The question was which of 11 crystals that contain boron came to a volume per atom of 15.534 Å³, within 0.600 Å³. Candidates were calculated one after the other with PET-OMAD-S in UPET 0.3.1. Candidates, with their mean atomic mass already known:

```
candidate    structure  mean atomic mass (u)
Al3BN4              Cm                 18.47
TaW3Mo2B2P2         Pm                100.79
TaB          rock salt                 95.88
In2BSb2P          P3m1                 85.82
B2SbAs           P-4m2                 54.58
Al6GaBAs8        P-42m                 52.61
MgB12C2           R-3m                 11.87
Sc2TiB6           R-3m                 22.52
B6PN5             P31m                 13.82
LaLuB12          Fm-3m                 31.69
CoNiB2          P2_1/m                 34.81
```

The next candidate was chosen using earlier results for crystals that contain boron, in which a higher mean atomic mass mostly came with a larger volume per atom.

First candidate: B6PN5. Its volume per atom came out as 6.794 Å³. Since the value was too low, the next candidate needed a higher mean atomic mass. B2SbAs, at 54.58 u, was run and gave 15.645 Å³. Its result lay within the tolerance, so this was the crystal looked for. The search ended after two runs.